## Finding the strain along [100] under uniaxial stress that gives ZrTiI2N2 (Pmm2) a target volume per atom

The volume per atom of ZrTiI2N2 (Pmm2) should come to 21.96 Å³, within 0.02 Å³. I search over the strain along [100] under uniaxial stress, with PBE+D3(BJ) in VASP. Only -2.4, -1.6, -0.8 and 0 % can be computed, so I stay with those.

I start at 0 %. It gives 22.18 Å³. So far the result is too high. I know that stretching a crystal usually gives it more volume. That points to −0.8 %, and there I got 22.09 Å³. From a straight line through the last two runs: about −1.96 %. Next run at −1.6 %, the closest I can use. Result: 22.00 Å³. Right way, too small a step. I try −2.4 %, which gives 21.90 Å³. Neither −2.4 % nor −1.6 % is within the tolerance, although the target falls between their results. Closest: −1.6 %, giving 22.00 Å³. Linear interpolation puts 21.96 Å³ at about −1.92 %.